Finding the biaxial strain in the (100) plane at which MoSbP (Cmc2_1) reaches the wanted mean nearest-neighbour distance

I search for the biaxial strain in the (100) plane that gives MoSbP (Cmc2_1) a mean nearest-neighbour distance of 2.502 Å, within 0.001 Å. The runs use r2SCAN in VASP 6.6.1. Keep in mind that the setup allows -2.4, -1.6, -0.8 and 0 % and nothing else.

I start at -1.6 % and get 2.494 Å.

At this point the result is too low, and stretching a crystal usually moves its atoms apart. That points to -0.8 %, and the run there gives 2.500 Å.

The last step goes the right way but not far enough, so I move on to 0 %. It gives 2.506 Å.

Although 2.502 Å falls between the results for the neighbouring settings -0.8 % and 0 %, neither of them comes within the tolerance, so the search ends without a match. Of the two, -0.8 % comes closest with 2.500 Å, and interpolating linearly between them puts the target near -0.53 %.

The table below lists all the runs I describe above, in the order I ran them.

```
strain (%),mean nearest-neighbour distance (Å)
-1.6,2.494
-0.8,2.500
0,2.506
```